Which of 12 crystals of space group P-43m has a minimum direct gap of 2.138 eV, within 0.200 eV? I calculate the minimum direct gap with HSE06@PBE in GPAW, one candidate at a time. The geometries come from a prior relaxation carried out with r2SCAN. For every candidate, the mean atomic mass is known in advance and given below.

| candidate | mean atomic mass (u) |
|---|---|
| Y2Mg3As4 | 61.2 |
| Mg4Cl5F3 | 27.6 |
| Ca4Cl5F3 | 32.9 |
| Zr3HfSe8 | 90.3 |
| NaSrIn3P4 | 64.3 |
| Si7Sn | 39.4 |
| Y2Mg3Bi4 | 120.7 |
| Al3InAs4 | 61.9 |
| Mg4TeSe3 | 57.7 |
| AlB3As4 | 44.9 |
| Zr3HfS8 | 59.1 |
| Y2Mg3P4 | 41.6 |

The choice follows what earlier results show for crystals of space group P-43m, namely that the minimum direct gap tends to fall as the mean atomic mass rises.

The first candidate is Y2Mg3As4, with a minimum direct gap of 2.392 eV.

Above the target. A crystal with a higher mean atomic mass comes next, NaSrIn3P4 with 64.3 u, giving 0.852 eV.

That is too low, so I take a crystal with a lower mean atomic mass next: Al3InAs4, whose mean atomic mass is 61.9 u. It gives 2.074 eV.

That matches the target of 2.138 eV within the tolerance, and I stop after three runs.